The aim is a strain normal to the plane of 0.388 % (tolerance 0.060 %) for W2MoSi6 (C222), to be reached by adjusting the biaxial strain in the (010) plane. All runs are carried out with VASP 6.6.1 at the PBEsol level. The available settings are restricted to -1, -0.5, +0.5 and +1 %.

At -1 %, a value of 0.542 % is obtained. A value that is too high has been obtained up to this point. Given that a crystal that is stretched in a plane usually gets thinner across it, the next run is made at +0.5 %. The result is -0.251 %.

A straight line through the last two runs reaches the target at about -0.71 %. The nearest available setting, -0.5 %, gives 0.262 %. Between the neighbouring settings -1 % and -0.5 % no further setting is available, and the target of 0.388 % falls between their results. Neither result is within the tolerance. The best approximation is 0.262 %, obtained at -0.5 %. By interpolation along a straight line, the target would be reached at about -0.72 %.